I went looking among 13 crystals that contain aluminium for one with a band gap of 1.282 eV (tolerance 0.100 eV), running Quantum ESPRESSO with PBE on one candidate after another.

For each candidate, the formation energy is known from calculations done before:

\begin{tabular}{lr}
\hline
candidate & formation energy (eV/atom) \\
\hline
Al4B4As3P5 (P3m1) & -0.142 \\
CsSrAl7Ge (P4mm) & -0.072 \\
Al6Cd4SO12 (I-43m) & -2.307 \\
ScAl3N4 (Cm) & -1.383 \\
LaAlSe3 (R3c) & -1.273 \\
AlGa2AsN4 (Pm) & -0.242 \\
Al4InAs2P3 (R3m) & -0.488 \\
Al2CuIrRu2 (P4/mmm) & -0.362 \\
Al2Ga3InP6 (Pm) & -0.455 \\
Ti7Al4Ag3 (P4mm) & -0.221 \\
LaAlO3 (P6\_3/mmc) & -3.057 \\
CaZrAl2O6 (R32) & -3.031 \\
TaNbAl2O8 (C2/m) & -2.803 \\
\hline
\end{tabular}

The choice was guided by earlier results on crystals that contain aluminium: those with a higher formation energy mostly have a smaller band gap.

1. For AlGa2AsN4, my first calculation, I got 0.000 eV.
2. That was too low. I tried LaAlSe3 next, with a formation energy of -1.273 eV/atom, which is lower, and found 2.256 eV.
3. Following a straight line through the last two results, the target lies at a formation energy of about -0.828 eV/atom. The nearest crystal left is Al4InAs2P3 (-0.488 eV/atom), and its result was 1.351 eV.

So this one fits, and I did not need to look further.